Finding a crystal with a chosen Debye temperature among crystals of space group Imm2

Our question: which of 9 crystals of space group Imm2 has a Debye temperature of 365 K, within 20 K? We calculate the Debye temperature for one candidate at a time, with PBE in CP2K 2026.2.

The mean atomic mass needs no new calculation. Here are the known values for all candidates.

| candidate | mean atomic mass (u) |
|---|---|
| Al2GaAsP2 | 43.43 |
| AlGaInP3 | 50.74 |
| TaNbN2 | 75.47 |
| SiGe9 | 68.18 |
| Si2N2O | 20.04 |
| GaIn2As2P | 80.03 |
| AlGaInN3 | 42.26 |
| SiSn | 73.40 |
| Al3AsP2 | 36.30 |

For crystals of space group Imm2, past results show a trend. When the mean atomic mass is higher, the Debye temperature is mostly lower. We let this guide the search.

We begin with AlGaInN3. Its calculated Debye temperature is 554 K. Since the value exceeds the target, the next candidate should have a higher mean atomic mass. This is SiGe9, at 68.18 u, which yields 358 K. This crystal meets the target, 365 K, and we stop after two runs.